Finding a crystal with a given mean nearest-neighbour distance among crystals that contain germanium

Let us find, among 12 crystals that contain germanium, one whose mean nearest-neighbour distance is 1.725 Å within 0.040 Å. We calculate the candidates one by one with MACE-MPA-0 in MACE.

Each candidate's mean atomic mass is known in advance and listed here.

```
candidate    structure  mean atomic mass (u)
GeSn                Pm                 95.67
SiGeSnO6            P2                 35.05
Pd6SiGeSn          P-6                 95.33
WMoSi2Ge2         Aem2                 80.20
HfSiGeSnO8          Cm                 43.83
BaGeSO2         P4/mmm                 54.80
Os4Si3Ge            R3                114.73
NiPdSiGe        Pmc2_1                 66.46
HfSi4Ge3O16         P1                 31.86
Hf2Co4SiGe      P4/mmm                 86.68
ZrGe2SnO6          R3m                 45.12
Mn3MoGe4            R3                 68.91
```

For crystals that contain germanium, earlier results show the mean atomic mass and the mean nearest-neighbour distance mostly rising together, so a higher mean atomic mass suggests a larger mean nearest-neighbour distance. That guides our choice.

1. We start with GeSn, which gives 2.616 Å.
2. Since the result exceeds the target, the next candidate has a lower mean atomic mass. This is HfSi4Ge3O16 (31.86 u), which gives 1.679 Å.
3. A straight line through the last two results puts the target at a mean atomic mass of about 34.99 u. Of the remaining candidates, SiGeSnO6 comes nearest (35.05 u), and it gives 1.702 Å.

This crystal fits the target, and the search is done.